**Biaxial strain in the (001) plane as a means of setting the mean nearest-neighbour distance of V2W2CN3 (Pmm2)**

The question addressed here is what biaxial strain in the (001) plane gives V2W2CN3 (Pmm2) a mean nearest-neighbour distance of 2.0989 Å, within 0.0010 Å. It is answered by a sequence of PBEsol calculations in Quantum ESPRESSO. Calculations are available only at the following settings: -1, 0, +1 and +2 %.

The first run, at 0 %, gives 2.1056 Å. So far the result is too high. It is known that stretching a crystal usually moves its atoms apart. The search therefore moves to -1 %, which yields 2.0987 Å. The deviation from the target is within the tolerance, and the search stops here.